The 12 crystals that contain indium considered here are calculated one at a time with PET-OMat-S+D3(BJ) in UPET 0.3.1, until one gives a longitudinal speed of sound of 7.188 km/s within 0.100 km/s. The mean nearest-neighbour distance of each candidate is known from earlier calculations and is listed below.

| candidate | structure | mean nearest-neighbour distance (Å) |
|---|---|---|
| GaIn2Sb3 | I-4m2 | 2.7544 |
| AlGaIn2Sb4 | P-4m2 | 2.7153 |
| In5As3P2 | C2 | 2.5831 |
| ScInN2 | P-4m2 | 2.1182 |
| Al2InAsP2 | I-4m2 | 2.4167 |
| YAlInN3 | C2/m | 2.1997 |
| Al2InSbAs2 | Imm2 | 2.5232 |
| Y2ScInN4 | Cmme | 2.3329 |
| Al2Ga5InSb8 | Cm | 2.6669 |
| In4As3P | R3m | 2.6101 |
| In4Sb3P | P-43m | 2.6912 |
| Sc2GaIn2N5 | R3m | 2.2352 |

Earlier results for crystals that contain indium show that those with a larger mean nearest-neighbour distance mostly have a lower longitudinal speed of sound. This guides the choice of candidate. Starting with Al2Ga5InSb8, one obtains 4.035 km/s. With the result below the target, YAlInN3 follows, having a mean nearest-neighbour distance of 2.1997 Å, which is smaller. Its result is 7.129 km/s. That result is within the tolerance, and this crystal is therefore the one sought.